### Finding the strain along [0001] under uniaxial stress at which ZrCdSeC (P3m1) reaches a wanted volume per atom

Using the unnamed code with r2SCAN, we search for the strain along [0001] under uniaxial stress at which the volume per atom of ZrCdSeC (P3m1) equals 22.76 Å³, allowing 0.03 Å³. Runs can be performed at -2, -1, 0, +1 and +2 %, but not at any intermediate setting.

A first run at 0 % gives 22.88 Å³. The value we have is too high, and stretching a crystal usually gives it more volume. This places the next run at -2 %, which returns 22.63 Å³.

Fitting a straight line to the last two runs gives about -1.0 %. Running at -1 %, the nearest setting, yields 22.75 Å³. This lies within the tolerance, which completes the search.